### Crystals that contain silicon: selection by density

For 10 crystals that contain silicon, the question is which one reaches a density of 2.31 g/cm³ within 0.10 g/cm³. One candidate after another is calculated with PBE, using VASP 6.6.1.

Listed below is the mean atomic mass of each candidate, known before the search.

```json
[
  {"candidate": "La2SiF", "structure": "P4/nmm", "mean atomic mass (u)": 81},
  {"candidate": "Ti2Si3", "structure": "Pn-3m", "mean atomic mass (u)": 36},
  {"candidate": "LiSi2", "structure": "P6_3/mmc", "mean atomic mass (u)": 21},
  {"candidate": "WSi3N", "structure": "Pm-3m", "mean atomic mass (u)": 56},
  {"candidate": "Si2C3", "structure": "P4/mmm", "mean atomic mass (u)": 18},
  {"candidate": "Zr3Si2F", "structure": "P-4m2", "mean atomic mass (u)": 58},
  {"candidate": "Zr2SiC2", "structure": "P6/mmm", "mean atomic mass (u)": 47},
  {"candidate": "Si2B3", "structure": "Pm-3m", "mean atomic mass (u)": 18},
  {"candidate": "Si2N", "structure": "Pnnm", "mean atomic mass (u)": 23},
  {"candidate": "Si5O", "structure": "P-6m2", "mean atomic mass (u)": 26}
]
```

Previous results show a trend within crystals that contain silicon: a higher mean atomic mass mostly goes with a higher density. The search uses this to choose. The search starts with Si2N, whose density is found to be 2.47 g/cm³. Since the result exceeds the target, the next candidate is LiSi2, with a lower mean atomic mass of 21 u. Its result is 2.33 g/cm³. That crystal meets the target of 2.31 g/cm³, and the search stops here.